Which pressure gives CdF2 (fluorite) a band gap of 3.092 eV? A result within 0.010 eV counts as a hit. Runs are made with WC in Quantum ESPRESSO 7.5. The calculations can be done only at 0, 3, 6, 9 and 12 GPa.

At 0 GPa, the first run gives 2.867 eV. The first run sits at one end of the available settings. Its value is too low. Settings on one side remain to be tried. Next comes 6 GPa, with a result of 3.028 eV. The last two runs give a linear estimate of about 8.4 GPa. The nearest available setting is 9 GPa. There we get 3.096 eV. The tolerance is met. The search took three runs in total.